Among 14 crystals that contain copper, I looked for one with a Debye temperature of 355.1 K, within 4.0 K, calculating one at a time with PET-OMat-S+D3(BJ) in UPET 0.3.1. Here is the mean nearest-neighbour distance for each candidate, taken from earlier calculations:

| candidate | mean nearest-neighbour distance (Å) |
|---|---|
| Cu3SbS3 (R3c) | 2.274 |
| In2Cu2TeSeS2 (P1) | 2.389 |
| AlGaCu2Te4 (I-4) | 2.574 |
| InCuTeS (P1) | 2.410 |
| Cu2HgSiTe4 (Aem2) | 2.575 |
| In4CuAgAs2Te4 (C222) | 2.624 |
| MgCu2GeTe4 (I-42m) | 2.591 |
| TaCu3SeS3 (R3m) | 2.330 |
| Al2CuAgTe4 (I-42m) | 2.599 |
| GaInCu2O4 (R-3m) | 1.910 |
| ScCd2CuS4 (I-42m) | 2.380 |
| ScZnCdCuS4 (I-4) | 2.353 |
| AlGaCuAgTe4 (I-4) | 2.598 |
| Cu2S (antifluorite) | 2.368 |

The guide here was a trend from earlier results for crystals that contain copper, in which a larger mean nearest-neighbour distance mostly comes with a lower Debye temperature.

First up was ScCd2CuS4, with a result of 209.5 K. The value was below the target. Going to a smaller mean nearest-neighbour distance meant GaInCu2O4, at 1.910 Å, which gave 352.9 K. That matches the target of 355.1 K, so the search among the crystals ended here after two runs.